Finding the right pressure for the lattice parameter a of WMoN2 (P-6m2)

Our aim was to tune the pressure until the lattice parameter a of WMoN2 (P-6m2) came within 0.0020 Å of 2.7964 Å. All runs were done in VASP with PBEsol. Our choice was restricted to the settings we could actually run, which were 0, 5, 10 and 20 GPa.

The first run, at 0 GPa, gives 2.8454 Å. Our current value is too high. From physics we expect that pressure usually shortens the lattice parameters. Following that, we chose 5 GPa, and it gave 2.8320 Å.

From a straight line through the last two runs we expect the target at about 18.3 GPa. The nearest setting is 20 GPa, giving 2.7967 Å. This meets the target of 2.7964 Å within the tolerance, which ends the search.